Task: find which of 11 crystals that contain lithium has a volume per atom of 5.0 Å³ within 0.7 Å³, calculating the volume per atom with PBE in VASP for one candidate at a time. Known mean atomic mass of each candidate:

```
candidate   structure  mean atomic mass (u)
LiAl3O           P3m1                 20.78
LiGe6As8        Fm-3m                 69.47
LiCl2          P6/mmm                 25.95
LiMg2Sn2         C2/m                 58.59
Li2AlO2         P-3m1                 14.57
Li4TmGe         P-6m2                 44.89
LiCr3      Cu3Au type                 40.73
Li2Zr2O3       I4/mmm                 34.90
Li2B2C         I4/mmm                  9.50
LiW         CsCl type                 95.39
LiH3           I4/mmm                  2.49
```

Earlier results for crystals that contain lithium show that those with a higher mean atomic mass mostly have a larger volume per atom. This guides the choice.

First: LiCl2, giving 23.7 Å³. The result is too high. LiH3, with the lower mean atomic mass of 2.49 u, follows and gives 5.1 Å³. This matches 5.0 Å³ within the tolerance, so this crystal is the one looked for.